Find one of 11 crystals of space group Pm whose formation energy is -1.739 eV/atom, within 0.030 eV/atom. You compute the candidates one after another using PBE+D3(BJ) in GPAW.

Previous calculations supply the mean nearest-neighbour distance of all candidates, listed below.

| candidate | mean nearest-neighbour distance (Å) |
|---|---|
| Nb2SeS3 | 2.48 |
| ZrHfSeS5 | 2.39 |
| W4As3Te2Cl3 | 2.56 |
| ReWMo2S8 | 2.39 |
| HfWSe2S2 | 2.50 |
| Ti2W2Se5S3 | 2.46 |
| HfPtTe2S2 | 2.53 |
| Li2PH2Cl | 1.92 |
| ReMo3Te4S4 | 2.49 |
| W3MoTeSe4S3 | 2.47 |
| CrMoO6 | 1.67 |

We pick candidates with a simple rule that holds for crystals of space group Pm: a larger mean nearest-neighbour distance usually comes with a higher formation energy. First you compute Nb2SeS3 and get -1.105 eV/atom. The result lies above the target. You move to a smaller mean nearest-neighbour distance and pick Li2PH2Cl (1.92 Å), which yields -0.676 eV/atom. The rule of thumb fails for Li2PH2Cl, whose result lies further from the target. Other factors besides the mean nearest-neighbour distance matter, and the search continues. Since the value exceeds the target, CrMoO6 comes next, with a smaller mean nearest-neighbour distance of 1.67 Å. It gives -1.745 eV/atom. That matches the target of -1.739 eV/atom, and the search ends after three runs.